The question is at which pressure the lattice parameter a of ZrTi2Si2Ge (Cmmm) reaches 3.64 Å, to within 0.01 Å. Calculations with VASP at the r2SCAN+rVV10 level are used to answer it. Calculations are, however, available only at 0, 5, 10 and 15 GPa, so the answer must be drawn from these settings alone.

The first run, at 5 GPa, gives 3.70 Å.

It is known that pressure usually shortens the lattice parameters. As the result obtained so far is too high, the search moves accordingly to 15 GPa, where the value is 3.65 Å. As this is within the tolerance of the target, the search is complete, having required two runs in all.